Finding a crystal with a given Debye temperature among crystals that contain ruthenium

Suppose we want a crystal with a Debye temperature of 331.3 K, give or take 10.0 K, among 8 crystals that contain ruthenium. We calculate the Debye temperature of the candidates one by one with PBE, using CP2K 2026.2. The table below lists the mean nearest-neighbour distance for each candidate, taken from earlier calculations.

| candidate | mean nearest-neighbour distance (Å) |
|---|---|
| RhRu3N (Pm-3m) | 2.166 |
| Ru3Sb (Pmmn) | 2.703 |
| Al2Ru (I4/mmm) | 2.606 |
| RuP2 (Pnnm) | 2.289 |
| RuSb2 (Pnnm) | 2.667 |
| BaRuO3 (cubic perovskite) | 2.204 |
| FeRu (P4/mmm) | 2.579 |
| RuGe (CsCl type) | 2.642 |

Our choice was guided by earlier results for crystals that contain ruthenium, which show that those with a larger mean nearest-neighbour distance mostly have a lower Debye temperature. We begin the search with Al2Ru and obtain a Debye temperature of 608.9 K. We need to bring the value down, so the next crystal should have a larger mean nearest-neighbour distance. We pick RuSb2 (2.667 Å) and get 351.8 K. The result is above the target. Following the rule of thumb, we turn to a larger mean nearest-neighbour distance and try Ru3Sb (2.703 Å), which gives 329.1 K. That matches the target of 331.3 K, and so this crystal is the one sought. The search took three runs in total.